The aim is to find the pressure at which TaNb3N4 (C2/m) has a lattice parameter c of 5.517 Å, to within 0.004 Å. Calculations use MACE-MPA-0 in MACE. The available settings are 0, 2.5, 5 and 10 GPa. No other settings can be run.

A first calculation at 0 GPa yields 5.600 Å. So far the value is too high. We know that pressure usually shortens the lattice parameters. The search therefore moves to 5 GPa and obtains 5.554 Å. Drawing a straight line through the last two results gives about 9.0 GPa. At 10 GPa, the nearest setting, the result is 5.515 Å. This value is within the tolerance of the target. The search took three runs in total.

Table of all runs, in the order carried out:

| pressure (GPa) | c (Å) |
|---|---|
| 0 | 5.600 |
| 5 | 5.554 |
| 10 | 5.515 |